### Searching crystals of three elements for a chosen shear modulus

The search covers 10 crystals of three elements, looking for one with a shear modulus of 99.01 GPa, within 4.00 GPa. Each candidate is calculated separately with MACE-MPA-0+D3(BJ) in MACE 0.3.16. Each candidate's formation energy has been calculated before. The values are as follows.

| candidate | formation energy (eV/atom) |
|---|---|
| BaTiO3 (cubic perovskite) | -3.314 |
| YSc2N3 (Immm) | -1.987 |
| NiRuSi2 (P2_1) | -0.681 |
| Ga3In2As5 (Cm) | -0.246 |
| SiCO4 (F-43m) | -1.836 |
| SrCa3O4 (C2/m) | -3.159 |
| ZrTi2S6 (P-3m1) | -1.446 |
| Li2AgI3 (Cmc2_1) | -1.116 |
| In3AsP2 (P6_3mc) | -0.178 |
| InBi3S6 (R3m) | -0.527 |

Within crystals of three elements, earlier results link a higher formation energy to a lower shear modulus in most cases. That link steers the choice.

The search starts with YSc2N3, whose shear modulus turns out to be 147.83 GPa.

That is too high, so the next candidate should have a higher formation energy: NiRuSi2, at -0.681 eV/atom. It gives 96.38 GPa.

This crystal meets the target, and the search stops here.